This section determines the pressure at which the transverse speed of sound of ZnS (wurtzite) reaches 2.883 km/s, within 0.010 km/s. The question is answered by calculations with PET-OMAD-S in UPET 0.3.1. Results can be obtained at 0, 2.5, 5 and 10 GPa, and at no other settings.

The search begins at 10 GPa, where the result is 2.614 km/s.

A result below the target at the outermost setting leaves only one direction open for the search. The calculation proceeds to 5 GPa, which gives 2.738 km/s.

Drawing a straight line through the two most recent runs gives an estimate of about -0.8 GPa. Of the available settings, 0 GPa lies nearest, and the run there gives 2.886 km/s.

This value lies within the tolerance, and the search concludes.